Target for CdZnS2 (P3m1): a minimum direct gap of 1.23 eV, within 0.01 eV. I change the biaxial strain in the (0001) plane and calculate each setting with PBEsol in GPAW 26.7.0. My runs have to be done at one of -2, -1, 0, +1 and +2 %.

Run 1 at 0 %: 1.27 eV. Above target. One run is not enough to choose a direction, so next is +2 %, giving 1.30 eV.

The last two runs, joined by a straight line, point to about -2.7 %. The closest I can take is -2 %, which gives 1.18 eV. Target bracketed by -2 % and 0 %. Next run at -1 %, in between: 1.23 eV. This is within tolerance, so the search ends after four runs.